**Strain along [010] under uniaxial stress as a handle on the minimum direct gap of ZrGeO4 (P2_1/m)**

We look for the strain along [010] under uniaxial stress that gives ZrGeO4 (P2_1/m) a minimum direct gap of 3.849 eV, within 0.008 eV, using PBE calculations in CP2K 2026.2. The settings that can be run are -2, -1, 0, +1 and +2 %, and nothing in between.

A first calculation at 0 % yields 3.812 eV. At this point the result is too low, but one run cannot show the direction. A second run at +1 % yields 3.828 eV.

The last two runs, joined by a straight line, point to about +2.3 %. At +2 %, the nearest setting available, the result is 3.848 eV. The target of 3.849 eV is now met within the tolerance, and the search is complete.